## Screening crystals of four elements by effective electron mass

We search 11 crystals of four elements for an effective electron mass of 0.46 mₑ, allowing 0.01 mₑ. One candidate at a time is calculated with WC in SIESTA 5.4.2.

Before the search, the band gap of each candidate is known from previous calculations, as listed below.

\begin{tabular}{lrr}
\hline
candidate & structure & band gap (eV) \\
\hline
BaSr2Hf3O9 & Cmmm & 3.575 \\
LaAl2BiO6 & R32 & 2.634 \\
Al5SbAs3P & Cm & 0.721 \\
BaSrTi2O6 & Amm2 & 1.780 \\
ZnCdGe2O6 & R3 & 1.746 \\
KYHf2S6 & Amm2 & 0.520 \\
HfZn2SiO6 & R3 & 3.505 \\
Mg2Ag2CS & P4mm & 0.338 \\
NaSc2AgO4 & C2/m & 2.276 \\
MgCd2SeS2 & I-4m2 & 1.416 \\
MgZnGeO4 & Cm & 1.403 \\
\hline
\end{tabular}

Among crystals of four elements, a larger band gap mostly goes with a larger effective electron mass, as earlier results show. The search uses this to pick candidates.

The first candidate is HfZn2SiO6, with an effective electron mass of 0.35 mₑ. Too low, so we move to a larger band gap. For BaSr2Hf3O9, with 3.575 eV, the result is 0.46 mₑ. The match is within the tolerance, so the search over crystals is complete.